Calculations with WC in SIESTA were used to establish at which biaxial strain in the (0001) plane the in-plane stress of Li2AgHF2 (P-3m1) comes to −2.107 GPa, with a tolerance of 0.400 GPa. Only the settings -3, -1.5, +1.5 and +3 % can be used for the runs.

Starting at −3 % gave −4.180 GPa. As the result is too low and more stretching needs more tensile stress, the search was moved accordingly. With −1.5 %, −1.917 GPa was obtained. This is within the tolerance of the target, and the search was ended after two runs.